# Setting the minimum direct gap of Sc2InN3 (Immm) by strain along [010] under uniaxial stress

We looked for the strain along [010] under uniaxial stress that brings the minimum direct gap of Sc2InN3 (Immm) to 1.32 eV (tolerance 0.01 eV), calculating with LDA in SIESTA 5.4.2. The geometries used here come from an earlier relaxation with PBE. Only -3, -2, -1 and 0 % can be used as settings for the runs.

A first calculation at 0 % yields 1.53 eV.

Starting from an extreme setting gave a value above the target. That leaves only the settings on one side, and -1 % comes next, at 1.47 eV.

A straight line through the last two runs reaches the target at about -3.5 %. The nearest available setting is -3 %, which gives 1.32 eV.

That falls within the tolerance, which ends the search after three runs.